The task was to determine the biaxial strain in the (0001) plane that brings the band gap of SiGe (wurtzite) to 0.942 eV within 0.040 eV. I used PBE0 in PySCF for this. The crystal structures had been relaxed beforehand with r2SCAN. Only the settings 0, +1.5, +3 and +4.5 % can be run, and no values in between.

The first run, at 0 %, gave 1.743 eV. With the extreme setting of the first run giving too high a result, every remaining candidate lay on a single side of it. Of these, +1.5 % was tried next, and the calculation returned 1.539 eV. That moved in the right direction but fell short, so the next run was further on, at +3 %, giving 1.247 eV. The last two runs, joined by a straight line, suggest about +4.6 %. At +4.5 %, the nearest setting available, the result was 0.956 eV. With this result the target is met within the tolerance, after four runs.